### Density of states near the Fermi level of TiNb3O8 (Cmmm) as a function of strain along [010] under uniaxial stress

TiNb3O8 (Cmmm): the strain along [010] under uniaxial stress that gives a density of states near the Fermi level of 0.413 states/eV per atom within 0.007 states/eV per atom is sought. Each run uses r2SCAN in the unnamed code. Only -4.5, -3, -1.5 and 0 % are open for calculation.

At -3 % the result is 0.429 states/eV per atom. Too high, and the direction is not yet known. Second run at -1.5 %: 0.395 states/eV per atom. Between -3 % and -1.5 % there is no further setting, and neither hits 0.413 states/eV per atom within tolerance. Best result: -3 %, at 0.429 states/eV per atom. Interpolating linearly between the two gives about -2.3 % for the target.